To find the biaxial strain in the (0001) plane at which Bi2Se3 (R-3m) attains a volume per atom of 28.34 Å³, within 0.03 Å³, we performed a series of PET-OMat-S+D3(BJ) calculations with UPET. Since runs are possible only at 0, +1, +2 and +3 %, the answer is restricted to these values.

We began at +1 %, where the calculation yields 28.61 Å³.
It is known that stretching a crystal usually gives it more volume. As the current result was too high, this pointed to 0 % as the next setting, and the run there gave 28.35 Å³.
With 28.35 Å³ at 0 %, the target is met, and the search was completed in two runs.